We look for the strain along [100] under uniaxial stress that gives MgZnCdO3 (Imm2) a band gap of 1.94 eV, to within 0.01 eV. Each run is a TASK calculation in GPAW 26.7.0. Structure relaxation was done separately, with PBE. The choice of settings is fixed. Calculations can be done at -1.5, 0, +1.5 and +3 %, and at no other values.

We start at 0 %. The result is 1.98 eV. That is too high. One run does not show which way to go. So a second run follows at +1.5 %. It gives 2.02 eV. A straight line through the last two runs reaches the target near -1.5 %. The closest available setting is -1.5 %. It gives 1.94 eV. Close enough. The target of 1.94 eV is reached, and the search ends after three runs.